I want to find the strain along a shortest lattice vector under uniaxial stress at which GeSnO2 (single layer) has a minimum direct gap of 3.08 eV, within 0.01 eV. For this I use WC in PySCF. For the structures I relied on a prior relaxation with PBE, a separate method from the one behind these numbers. My calculations are limited to the following settings: -1.2, 0, +1.2 and +2.4 %.

The first run, at 0 %, gives 3.12 eV. That is too high, and a single run does not tell me which way to go, so I try +1.2 % next. This gives 3.08 eV. This is close enough to the target of 3.08 eV, and the search ends after two runs.